## Tuning the mean nearest-neighbour distance of CoSi2 (fluorite) by means of the thickness of a film with (111) faces

Target: a mean nearest-neighbour distance of 2.3074 Å for CoSi2 (fluorite), within 0.0008 Å. The setting varied is thickness of a film with (111) faces, and each run is carried out with MACE-MPA-0 in MACE 0.3.16. Runs are possible at 6.2, 9.3, 12.4 and 15.5 Å and at no other setting.

We start at 12.4 Å, which gives 2.3051 Å.

Since the value is too low and one run gives no sense of direction, 6.2 Å is tried next. The result is 2.2858 Å.

The value has moved further from the target, so the search continues on the other side, at 15.5 Å. The result is 2.3071 Å.

This lies within the tolerance, so the search ends.